What we want is the pressure at which NaTaN2 (R-3m) has a band gap of 1.50 eV, give or take 0.01 eV. To find it, we run SCAN calculations in VASP 6.6.1. Our options for the calculation are 0, 2.5, 5, 7.5 and 10 GPa. Any answer has to be one of these.

Our first run is at 2.5 GPa, and it returns 1.52 eV.

The result is too high. To find out which way to go, we need a second point, taken at 0 GPa, and it comes out at 1.54 eV.

From a linear estimate based on the last two runs, the target should be near 5.0 GPa, so the next run is at 5 GPa, the nearest available, giving 1.50 eV.

Close enough to 1.50 eV, and the search ends after three runs.